The candidates are 14 crystals of space group R3m that contain bismuth. The goal is a shear modulus of 17.6 GPa, within 1.0 GPa. Each candidate is calculated separately with PET-MAD-S 1.6 in UPET.

The following table lists the formation energy of each candidate. These values come from earlier calculations.

```
candidate      formation energy (eV/atom)
BaHfBiAs                           -0.979
TlBiTeSe                           -0.451
BaHfBiP                            -0.995
SrZrPt2Bi2                         -0.893
HgSnBi2                             0.123
V6BiSb3                            -0.115
Al8Bi4AsP3                         -0.227
BaSrHf2Pt4Bi4                      -0.855
Y2PdPtBi2                          -1.126
Ga4InBi3P2                         -0.116
CdSnBiSb                           -0.028
GaIn4Bi5                           -0.072
AlInBiP                            -0.127
SrHfBiSb                           -0.809
```

The choice of candidates is guided by earlier results for crystals of space group R3m that contain bismuth. In these, the shear modulus is mostly lower when the formation energy is higher. V6BiSb3 is calculated first. It gives 38.7 GPa. The result lies above the target. The search moves to a higher formation energy. The next candidate is HgSnBi2, with 0.123 eV/atom. It yields 8.6 GPa. Fitting a straight line to the last two results gives a formation energy of about 0.052 eV/atom. Of the candidates left, CdSnBiSb is closest, with -0.028 eV/atom. It yields 13.0 GPa. The result lies below the target. The search moves to a lower formation energy. The next candidate is GaIn4Bi5, with -0.072 eV/atom. It yields 17.7 GPa. This crystal meets the tolerance. The search among candidates is complete.